Looking for the share of Co replaced by In that puts the mean nearest-neighbour distance of LiCoO2 (R-3m) at 1.992 Å to within 0.005 Å, using PBE+U calculations in the unnamed plane-wave code. The available settings are limited to 0, 33.3, 66.7 and 100 %, and the answer must be sought among these.

At 66.7 % the first run comes out at 2.042 Å. Above target. A second run at 33.3 % should show the direction. It gives 1.995 Å. This falls within the tolerance of the target, and the search ends after two runs.